The aim is to find, among 9 crystals that contain arsenic, one with a band gap of 1.590 eV to within 0.070 eV. Candidates are calculated one after another using r2SCAN in VASP 6.6.1. Structural relaxation preceded the calculations and was carried out with PBEsol. The table below gives the mean atomic mass of each candidate, which is available in advance.

| candidate | structure | mean atomic mass (u) |
|---|---|---|
| Al4As3P | R3m | 45.5 |
| Ba4Cu4SbAsP2 | Imm2 | 88.5 |
| CaTiAsBr | Pmm2 | 60.7 |
| Cd4Ge4As3P5 | Cm | 70.0 |
| AlGa4As5 | Imm2 | 68.0 |
| Al2In2SbAs3 | C2 | 78.8 |
| Al8As5P3 | R3m | 42.7 |
| AlGa3As2N2 | P-4m2 | 51.8 |
| CdGeAs2 | Cm | 83.7 |

Earlier results for crystals that contain arsenic show that those with a higher mean atomic mass mostly have a smaller band gap, and this guides the choice. The search starts with AlGa4As5, whose band gap is found to be 1.153 eV. A lower mean atomic mass is needed after this low result, and CaTiAsBr, at 60.7 u, is calculated next, giving 0.000 eV. The rule of thumb fails for CaTiAsBr, whose result moved away from the target, indicating that the mean atomic mass does not account for everything. More candidates follow. Since the result falls short of the target, the next candidate is Al8As5P3, with a lower mean atomic mass of 42.7 u. Its result is 1.633 eV. This crystal is therefore the one sought, and the search ends.